# Biaxial strain in the (111) plane needed for the target strain normal to the plane of Li2O (antifluorite)

Goal: the biaxial strain in the (111) plane at which the strain normal to the plane of Li2O (antifluorite) reaches 0.91 %, within 0.09 %. Calculations with PBE in ABINIT answer this. The available settings are limited to -1.6, -0.8, +0.8 and +1.6 %.

The first result, at +1.6 %, is -0.85 %. It is known that a crystal that is stretched in a plane usually gets thinner across it. With the value too low, the next setting is -0.8 %, and it gives 0.45 %. The last two runs, joined by a straight line, point to about -1.65 %. The nearest setting available is -1.6 %, which gives 0.92 %. This is close enough to the target, and the search ends after three runs.